Here we search for the biaxial strain in the (100) plane that brings the density of WMoSe4 (Pmma) to 8.09 g/cm³ within 0.02 g/cm³, using PBE+D3(BJ) in GPAW. The available settings are 0, +1, +2 and +3 %, and no others can be used for a run.

We start at 0 % and obtain 8.35 g/cm³. So far the result is too high. We know that stretching a crystal usually lowers its density, and this tells us which side to move to. The next setting is +2 %, and it gives 8.09 g/cm³. Since this lies within the tolerance, we stop here.